For Sb2TeS2 (I4/mmm), the pressure is adjusted until the calculated mean nearest-neighbour distance lies within 0.002 Å of 2.837 Å. All runs use SevenNet-0 in SevenNet. Calculations are available only at the following settings: 0, 1, 2 and 3 GPa.

The search begins at 0 GPa, where the value obtained is 2.860 Å.

The current result is too high, and pressure usually brings the atoms closer together. The search therefore moves to 2 GPa. Result: 2.837 Å. The deviation from 2.837 Å is within the tolerance. The search is complete after two runs.